## Screening of crystals that contain gallium for a target formation energy

Of 13 crystals that contain gallium, one is sought whose formation energy comes to -1.172 eV/atom, within 0.030 eV/atom. Each candidate is calculated in turn with PBEsol in VASP.

The table gives the volume per atom of the candidates, known from earlier calculations.

```
candidate           volume per atom (Å³)
Al5Ga3N8 (P3m1)                   10.805
Ga4InAs5 (I-4m2)                  23.734
AlGa4In2Sb7 (Imm2)                30.386
LiGa2CuS4 (Ama2)                  18.782
Ga2In2SbP3 (Amm2)                 24.713
AlGa2N3 (Cm)                      11.066
Ga2IrRu (Heusler)                 13.515
Ga4CoIr3 (Im-3m)                  13.344
Al2GaIn2As5 (R3m)                 24.932
Al2GaIn3Sb6 (P3m1)                31.828
GaIn3S4 (I422)                    23.045
Ga4In3As5N2 (R3m)                 21.357
Ga4FeIr3 (Im-3m)                  13.300
```

The search is guided by a trend seen in earlier results for crystals that contain gallium: where the volume per atom is larger, the formation energy is mostly higher as well. The first candidate is Ga4FeIr3, with a formation energy of -0.348 eV/atom. To lower the result, a crystal with a smaller volume per atom is taken: Al5Ga3N8 (10.805 Å³). Its result is -1.178 eV/atom. This crystal meets the target of -1.172 eV/atom within the tolerance and is the one that was looked for.